This search asks at which biaxial strain in the (001) plane Pb2SeS (Pmm2) reaches a mean nearest-neighbour distance of 2.9524 Å, within 0.0060 Å. GPAW 26.7.0 with PBEsol supplies the values. The available runs use -4.5, -3, -1.5 and 0 %, and nothing lies in between.

The search begins at 0 %, which gives 2.9904 Å. So far the value is too high. We know that stretching a crystal usually moves its atoms apart. This points to -3 % as the next setting, and it yields 2.9078 Å. A linear estimate gives about -1.4 %. Since -1.5 % is the nearest available setting, we run it and get 2.9528 Å. That is close enough to the target of 2.9524 Å, and the search ends here.